Using PET-OMat-S in UPET 0.3.1, we calculate the longitudinal speed of sound of 9 crystals that contain calcium one by one until one reaches 5.65 km/s within 0.08 km/s.

The candidates and their known mean atomic masses are listed below.

```
candidate            mean atomic mass (u)
Ba2CaN2 (I4/mmm)                     68.6
CaZn3Ga (I4mm)                       61.2
Ca3GeN (Pm-3m)                       41.4
Ca2NbAlS6 (R3)                       39.2
CaIn2Si2 (P4mm)                      65.2
CaMnSeS (Cm)                         51.5
Ca3FeCu2O6 (P4/mmm)                  33.3
CaCuBi (P6_3mc)                     104.2
CaTiCuH6 (F-43m)                     17.5
```

Earlier results for crystals that contain calcium show that those with a higher mean atomic mass mostly have a lower longitudinal speed of sound. This guides the choice. The first candidate is Ba2CaN2, with a longitudinal speed of sound of 3.88 km/s. The value falls short, so we choose a lower mean atomic mass. Ca3FeCu2O6, with 33.3 u, gives 6.46 km/s. The last two results, joined by a straight line, point to a mean atomic mass near 44.4 u. Among those left, Ca3GeN at 41.4 u is closest, and it gives 5.80 km/s. The result is above the target, so the next candidate has a higher mean atomic mass. CaMnSeS, at 51.5 u, gives 5.02 km/s. The search has ended without a match. The results so far and the search rule put the wanted mean atomic mass between 41.4 u and 51.5 u, but no untried candidate falls in that range. The closest result came from Ca3GeN, with 5.80 km/s.